This search looks for the biaxial strain in the (11-20) plane that brings the band gap of GaN (wurtzite) to 3.02 eV within 0.03 eV. All runs use GLLB-SC in GPAW. Relaxation of the crystal structures had been done beforehand with PBE. Runs are possible at -1.2, 0, +1.2 and +2.4 % only, so the answer has to be one of these settings.

The search begins at 0 %, with a result of 2.90 eV. The result lies below the target. To find out which way to move, the next run is made at -1.2 %, which gives 3.02 eV. This is within the tolerance, and the search ends after two runs.